Which of 11 crystals that contain germanium has a volume per atom of 10.81 Å³, within 0.70 Å³? Each candidate is calculated in turn. The calculations use PET-OMAD-S in UPET 0.3.1.

The mean atomic mass needs no calculation here. The known values are listed below.

| candidate | structure | mean atomic mass (u) |
|---|---|---|
| LaGe2 | P6/mmm | 94.7 |
| K2Na2SiGeAs4 | C2 | 52.5 |
| Ge4Te3Se | C2/m | 94.0 |
| ScVSiGe | Pm | 49.2 |
| ZnPtGe2 | P-3m1 | 101.4 |
| HfSiGeN4 | Cm | 47.9 |
| ZrTi2GeO8 | Cmmm | 32.3 |
| Si2GeSn3C6 | Cm | 46.4 |
| GeSe | rock salt | 75.8 |
| GeSn2Te2Se2 | C2/m | 103.3 |
| Ge5Sn3Sb4 | P2 | 100.5 |

The candidates are crystals that contain germanium. For such crystals that contain germanium, earlier results link a higher mean atomic mass with a larger volume per atom in most cases. The choice relies on this link.

1. First candidate: ScVSiGe. The calculation gives 15.55 Å³.
2. The result is above the target. So a crystal with a lower mean atomic mass comes next: Si2GeSn3C6, at 46.4 u. It yields 13.34 Å³.
3. Too high. The next pick is ZrTi2GeO8, whose mean atomic mass is lower, at 32.3 u. The result is 10.67 Å³.

This is the crystal sought. The search is complete.